## Selecting a crystal by surface energy from among films with (001) faces

The aim is to find, among 10 films with (001) faces, one with a surface energy of 1.89 J/m² within 0.06 J/m². Candidates are calculated one by one using vdW-DF-cx in SIESTA 5.4.2. The candidates and their mean nearest-neighbour distance, as found in earlier calculations, are as follows.

```
candidate     crystal structure    film  mean nearest-neighbour distance (Å)
NaCl(001)             rock salt   8.4 Å                                2.815
MgO(001)              rock salt  12.6 Å                                2.126
Al4Ni3(001)                C2/m   9.1 Å                                2.399
Ba2SnO4(001)             I4/mmm  13.3 Å                                2.270
CdSb(001)                  Pbca  12.7 Å                                2.811
AlAu2(001)               I4/mmm  13.1 Å                                2.747
SnO2(001)                rutile   6.4 Å                                2.027
ZnO(001)              rock salt  10.7 Å                                2.126
LuBi(001)             rock salt  18.4 Å                                3.046
Pd(001)                     fcc   5.9 Å                                2.729
```

In earlier results for films with (001) faces, crystals whose mean nearest-neighbour distance is larger mostly have a surface energy that is lower. This trend steers the search.

1. The search starts with MgO(001). Its surface energy comes out at 1.28 J/m².
2. The result lies below the target. We therefore move to a smaller mean nearest-neighbour distance and try SnO2(001) (2.027 Å), which gives 1.89 J/m².

This is the crystal the search was looking for, so it ends here.